### Search of crystals that contain tantalum for a wanted formation energy

Among 16 crystals that contain tantalum, which one reaches a formation energy of -1.043 eV/atom, within 0.100 eV/atom? Candidates are calculated one by one with PBE in VASP 6.6.1.

Based on earlier calculations, the candidates have the following mean nearest-neighbour distance:

```
candidate    structure  mean nearest-neighbour distance (Å)
TaIrSi2         Pmn2_1                                 2.54
TaNbCN             R3m                                 2.20
TaNbTc2        Heusler                                 2.76
Ta4NbCrC4         C2/m                                 2.16
Ti3Ta2Nb2N7        R3m                                 2.16
NaTaS3             R3c                                 2.41
TiTa2Nb2N5         R3m                                 2.18
TaGa3           I4/mmm                                 2.71
TaVTe8            P422                                 2.84
TiTa2Nb2WN6        P-6                                 2.08
YTaO4           P2_1/c                                 2.03
TiTa6SiC4        P-6m2                                 2.31
TaAgN2            R-3m                                 2.11
ScTaSi2O8          I-4                                 1.74
Ta2CuPt         P4/mmm                                 2.76
TaNiSi2         Pmn2_1                                 2.43
```

Among crystals that contain tantalum, a larger mean nearest-neighbour distance mostly goes with a higher formation energy, at least in earlier results. That is a useful guide here.

1. The first candidate is YTaO4, and its formation energy comes out as -3.226 eV/atom.
2. Since the result is below the target, I picked TaNbTc2, with a larger mean nearest-neighbour distance of 2.76 Å, and got -0.419 eV/atom.
3. The last two results, joined by a straight line, reach the target at a mean nearest-neighbour distance of about 2.60 Å. So next is TaIrSi2, with 2.54 Å, giving -0.387 eV/atom.
4. That moved away from the target for TaIrSi2, so the rule based on mean nearest-neighbour distance clearly has limits. With the last result too high, TiTa6SiC4 follows (mean nearest-neighbour distance 2.31 Å, which is smaller), and it gives -0.516 eV/atom.
5. Too high. Moving to a smaller mean nearest-neighbour distance, the next candidate is TaAgN2 at 2.11 Å, giving -0.465 eV/atom.
6. Here TaAgN2 breaks the rule of thumb, moving away from the target, so more than mean nearest-neighbour distance matters. Since the result is above the target, I picked TiTa2Nb2WN6, with a smaller mean nearest-neighbour distance of 2.08 Å, and got -1.101 eV/atom.

Close enough: this is the crystal that was wanted.